Which of the crystals of space group I4/mmm that contain sulfur has the wanted elastic constant C13?

We search 12 crystals of space group I4/mmm that contain sulfur for a crystal whose elastic constant C13 is 45 GPa to within 2 GPa. Each candidate is calculated separately with PET-OMat-S, using UPET 0.3.1.

The table below gives the volume per atom for each candidate, taken from earlier calculations.

```
candidate	volume per atom (Å³)
Sr2MnS4	22.93
Zn5Te4S	24.13
K6SeS2	36.06
Sc2TiS4Cl2	28.87
Sm2CuS4	20.90
Mg2CdSn2S5	21.70
CaCu2S2	16.86
Na6SeS2	24.65
Ba2HfSe2S2	29.27
Sn5Te4S	31.40
Ga2TeS2	20.45
BaCu2S2	19.37
```

We can use a trend from earlier results for crystals of space group I4/mmm that contain sulfur: those with a larger volume per atom mostly show a lower elastic constant C13. We start with Mg2CdSn2S5, which gives 26 GPa. Because the last result is too low, the next choice is CaCu2S2, a crystal with a smaller volume per atom (16.86 Å³). It gives 50 GPa. We next take BaCu2S2, whose volume per atom of 19.37 Å³ is closest to the linear estimate of 17.87 Å³ from the last two results. It gives 44 GPa. With this result inside the tolerance, the search stops here, after three runs.